Search among films with (10-10) faces that contain cobalt for a given net spin moment per atom

The question is which of 9 films with (10-10) faces that contain cobalt reaches a net spin moment per atom of 0.41 μB, within 0.04 μB. Each candidate is calculated in turn, with PBE in VASP. The candidates and their mean nearest-neighbour distance, as known from earlier calculations, are as follows.

```
candidate     crystal structure                     film  mean nearest-neighbour distance (Å)
ZnCo(10-10)           NiAs type                    9.0 Å                               2.4657
Co2Rh(10-10)          CdI2 type                    6.8 Å                               2.4303
Co2Pd(10-10)          CdI2 type                    9.1 Å                               2.4354
Al2Co(10-10)              P-3m1                    9.5 Å                               2.5248
CoAg(10-10)                R-3m                    3.9 Å                               2.5044
CoRu(10-10)               P-3m1                    9.2 Å                               2.4813
Co(10-10)                   hcp                   10.8 Å                               2.4451
FeCo4(10-10)                  –  11 Å, Fe at the surface                               2.4601
CoPt(10-10)                R-3m                    3.9 Å                               2.4880
```

The choice uses a trend seen before in films with (10-10) faces that contain cobalt. Crystals of this kind with a larger mean nearest-neighbour distance mostly have a smaller net spin moment per atom.

1. FeCo4(10-10) is calculated first. The net spin moment per atom is 1.85 μB.
2. Too high. So the next candidate has a larger mean nearest-neighbour distance. This is CoAg(10-10), at 2.5044 Å. Result: 0.95 μB.
3. The last result is too high, so the search moves to a larger mean nearest-neighbour distance. Al2Co(10-10) (2.5248 Å) gives 0.43 μB.

The result is within the tolerance. This crystal is the answer. The search took three runs.